The aim was to find the biaxial strain in the (110) plane at which the volume per atom of SiO2 (I-42d) reached 17.1 Å³, within 0.1 Å³. Each run was a MACE-MPA-0 calculation in MACE. Runs were possible only at 0, +1.5, +3 and +4.5 %.

The starting point was +1.5 %, where the value came out as 16.2 Å³. The last value was too low. The next setting, +3 %, was taken from the side indicated by the fact that stretching a crystal usually gives it more volume, and the run gave 16.7 Å³.

A straight line through the last two runs reached the target at about +4.2 %. The nearest available setting was +4.5 %, which gave 17.1 Å³. This met the target within the tolerance. In all, three runs were made.